For Ga3AsP2 (P3m1), the aim is a strain normal to the plane of 1.9 %, within 0.2 %. The biaxial strain in the (0001) plane is varied, and each setting is calculated with CHGNet 0.3.0+D3(BJ) in the chgnet package. Runs can be carried out at -1.6, -0.8, +0.8 and +1.6 %, and at no other setting.

A first run at +0.8 % gives −1.0 %. Because a crystal that is stretched in a plane usually gets thinner across it, the search can respond to a value that is too low in a definite way. It continues with −1.6 %. That run gives 1.9 %. This meets the target of 1.9 % within the tolerance. Two runs were needed in total.